At which share of Y replaced by Sc does the entropy at 298 K of YS (rock salt) reach 28.29 J/(K·mol of atoms), within 0.20 J/(K·mol of atoms)? This is answered by calculations with PBEsol in VASP 6.6.1. We can perform runs at 0, 25, 50, 75 and 100 %, but at no other settings.

At 75 %, the starting point, the calculation gives 27.82 J/(K·mol of atoms).

A second run at 50 % is needed, as the value is too low and one point alone cannot show which way to go. It yields 28.95 J/(K·mol of atoms).

The target of 28.29 J/(K·mol of atoms) lies between the results for 50 % and 75 %, which are neighbouring settings, but neither result is within the tolerance. The closest is 75 %, with 27.82 J/(K·mol of atoms). A straight line between the two results reaches the target at about 65 %.